Using PBE in VASP, we seek the strain along [110] under uniaxial stress for which the volume per atom of Ga2In4Sb3As3 (P-4m2) comes to 30.99 Å³, allowing a tolerance of 0.02 Å³. Runs were possible at 0, +1, +2 and +3 % and at no other settings, which limits the question to these points.

We begin at 0 %, which yields 30.91 Å³.

The value so far was too low. Because stretching a crystal usually gives it more volume, the next run used +2 %, which gave 31.11 Å³.

Following a linear estimate of about +0.8 % from the last two runs, we take the closest available setting, +1 %, which gives 31.00 Å³.

The result falls within the tolerance, which ends the search after three runs.